**Biaxial strain in the (110) plane and the mean nearest-neighbour distance of TiRu (CsCl type)**

PBEsol calculations in the unnamed plane-wave code locate the biaxial strain in the (110) plane that gives TiRu (CsCl type) a mean nearest-neighbour distance of 2.632 Å, within 0.001 Å. We can run calculations only at 0, +1, +2 and +3 %.

At 0 %, the first run yields 2.638 Å. The search opens at the extreme end of the range, and the result there is too high. That leaves settings on one side only. We run +2 % next and obtain 2.626 Å.

From the last two runs, a linear estimate gives about +1.0 %. The closest setting is +1 %, and it gives 2.632 Å. This is close enough to 2.632 Å to meet the tolerance, so no further runs follow.

The table below lists every run described above, in the order we made them.

<table>
<tr><th>strain (%)</th><th>mean nearest-neighbour distance (Å)</th></tr>
<tr><td>0</td><td>2.638</td></tr>
<tr><td>2</td><td>2.626</td></tr>
<tr><td>1</td><td>2.632</td></tr>
</table>